The question is at which biaxial strain in the (010) plane the mean nearest-neighbour distance of W3C (Pnma) comes to 2.167 Å to within 0.001 Å. It is answered by calculations with r2SCAN in VASP. No setting other than -2.4, -1.6, -0.8 and 0 % can be used in the runs.

At 0 % the first result is 2.176 Å. The current result is too high. It is known that stretching a crystal usually moves its atoms apart, so the search moves to −1.6 %, where the value is 2.159 Å. On a linear estimate the target lies at about −0.85 %. Of the settings available, −0.8 % is nearest. It gives 2.167 Å. This meets the target of 2.167 Å: at −0.8 % the result is 2.167 Å, after three runs in all.